### On the pressure required for a prescribed density of TiNbCu2 (Pmm2)

At which pressure does the density of TiNbCu2 (Pmm2) come to 7.664 g/cm³, within 0.020 g/cm³? This is determined from PBE calculations carried out in VASP. Runs can be performed at 0, 2, 4 and 8 GPa and at no other settings.

At 0 GPa, the first calculation yields 7.450 g/cm³.

The current value is too low. It is known that pressure raises the density. The search therefore moves to 2 GPa, which yields 7.562 g/cm³.

The straight line through the two most recent results meets the target at roughly 3.8 GPa. At 4 GPa, the nearest setting that can be used, the calculation gives 7.668 g/cm³.

Since this is within the tolerance, the search terminates here, having required three runs.